Among 12 crystals of space group R3m, a crystal with a volume per atom of 11.690 Å³, within 0.600 Å³, was sought. Candidates were calculated one after another with r2SCAN in the unnamed code. The table below gives the mean atomic mass of every candidate, which was known beforehand.

\begin{tabular}{lr}
\hline
candidate & mean atomic mass (u) \\
\hline
Al2GaB2N5 & 22 \\
Si3Ge4C & 48 \\
ZnS & 49 \\
Sc3AlInN5 & 35 \\
TiZnTeC & 63 \\
Ga4CdBi4S & 126 \\
Zn3Hg2SeS4 & 80 \\
Ga2In5As7 & 88 \\
Si3Ge2Sn2C3 & 50 \\
YSc5In2N8 & 41 \\
NbVCS & 47 \\
MgZnO2 & 30 \\
\hline
\end{tabular}

For crystals of space group R3m, a higher mean atomic mass had mostly coincided with a larger volume per atom in earlier results, so candidates were selected with this in mind.

The first candidate was Si3Ge4C, whose volume per atom came out as 18.939 Å³. The result was too high. A candidate with a lower mean atomic mass was therefore chosen, Al2GaB2N5 at 22 u, and it gave 8.841 Å³. A straight line through the last two results gave about 29 u for the mean atomic mass at the target. The candidate left closest to this was MgZnO2, at 30 u, and it gave 11.828 Å³. This crystal met the target within the tolerance, which concluded the search after three runs.